The question here is which biaxial strain in the (001) plane gives MnFe2Ni9 (P4/mmm) a volume per atom of 10.631 Å³, within 0.009 Å³. I calculated it with PBEsol in VASP 6.6.1. The only settings available for runs are -1, -0.5, 0, +0.5 and +1 %.

At 0 % the result is 10.679 Å³. The result so far is too high. Since stretching a crystal usually gives it more volume, I moved to -1 %, which gives 10.586 Å³.

The linear estimate from the last two points is about -0.52 %. I ran the closest available setting, -0.5 %, and got 10.634 Å³. That is within the tolerance, so the search ends here.

I have put every run from the steps above into the following table, in the order they were made.

```
strain (%)  volume per atom (Å³)
0                         10.679
-1                        10.586
-0.5                      10.634
```